Goal: find the biaxial strain in the (0001) plane at which the minimum direct gap of Sc2InN3 (P-3m1) equals 2.10 eV to within 0.01 eV. Method: LDA calculations in SIESTA 5.4.2. The structures used here are not relaxed with the same method. They were relaxed earlier with PBE. For this question, the set of allowed settings is fixed: -0.8, 0, +0.8 and +1.6 %.

We start at 0 %. The result is 2.03 eV. This is too low. One run does not show which direction to go, so a second run is made at -0.8 %. It gives 1.97 eV. A linear estimate from the last two runs puts the target near +0.93 %. We use the closest available setting, +0.8 %. It gives 2.09 eV. The value is close enough to the target of 2.10 eV, so no further run is needed.

The runs described in this section appear in the table below, in the order in which they were carried out.

```
strain (%)  minimum direct gap (eV)
0                              2.03
-0.8                           1.97
0.8                            2.09
```